We want the strain along a shortest lattice vector under uniaxial stress at which the band gap of ZrHfTeO3 (single layer) reaches 1.14 eV, within 0.02 eV. HSE06@PBE calculations in GPAW 26.7.0 answer this. The crystal structures come from an earlier relaxation with PBEsol. Our data set gives results at -1, 0, +1 and +2 % only.

The search starts at 0 %, with a result of 1.46 eV. This is above the target. We do not yet know the direction, so a second run at +1 % follows. It yields 1.30 eV. A straight line through the last two runs reaches the target at about +2.0 %. The nearest available setting is +2 %. It gives 1.14 eV. The result is within the tolerance, so no further run is needed.